The candidates are 9 crystals that contain lead. The goal is a minimum direct gap of 0.93 eV, within 0.05 eV. We calculate the minimum direct gap of one candidate after another, with r2SCAN+rVV10 in VASP 6.6.1. Earlier calculations provide the mean nearest-neighbour distance. The table shows it for each candidate.

| candidate | mean nearest-neighbour distance (Å) |
|---|---|
| SnPbO2 (P4/nmm) | 2.26 |
| ZnPb2H6 (P2_1/c) | 1.82 |
| Ag2PbAsI (P3m1) | 2.74 |
| Ba2TiPbO6 (P4mm) | 2.14 |
| LaNbPb2O6 (Pmm2) | 2.08 |
| Ag2PbPI (P3m1) | 2.67 |
| Ag2PbSbI (P3m1) | 2.86 |
| Ag2PbBiI (P3m1) | 2.93 |
| GePbO2 (P4mm) | 2.12 |

Earlier results for crystals that contain lead show that a larger mean nearest-neighbour distance mostly goes with a smaller minimum direct gap. We use this to choose.

First candidate: LaNbPb2O6. Result: 2.29 eV.

Above the target. The next candidate, Ag2PbSbI, has a larger mean nearest-neighbour distance of 2.86 Å. It gives 0.96 eV.

This crystal fits. The search stops here.